**On the choice of pressure that gives ZnSn2Pb3S6 (P4mm) a desired lattice parameter c**

We ask what pressure brings the lattice parameter c of ZnSn2Pb3S6 (P4mm) to 17.44 Å, allowing a deviation of 0.01 Å. The answer is sought through calculations with PET-OMat-S in UPET. At our disposal are runs at the settings 0, 0.5, 1 and 1.5 GPa and at no others, and it is within this set that the answer has to be found.

Starting at 0 GPa, one obtains 17.55 Å.

It is known that pressure usually shortens the lattice parameters. With the current value too high, this fixes the side on which the search must continue, and the run with 0.5 GPa returned 17.44 Å.

The result falls within the tolerance of the target, and the search is complete after two runs.